Goal: find the biaxial strain in the (110) plane at which Sr2ZrTiO6 (I4/m) has a mean nearest-neighbour distance of 2.097 Å, give or take 0.004 Å. Method: PET-OMat-S in UPET. Calculations were possible at -3, -1.5, 0, +1.5 and +3 %, and at no other settings.

Starting point 0 %, result 2.125 Å. Stretching a crystal usually moves its atoms apart. Given that the value is too high, −1.5 % is the sensible next setting, and it gives 2.105 Å. That moved toward the target but fell short. The next run, at −3 %, gives 2.086 Å. Between −3 % and −1.5 % there is no other setting, and the target of 2.097 Å sits between their results. Neither is within the tolerance. The nearer one is −1.5 %, giving 2.105 Å. Drawing a straight line between the two gives about −2.1 % for the target.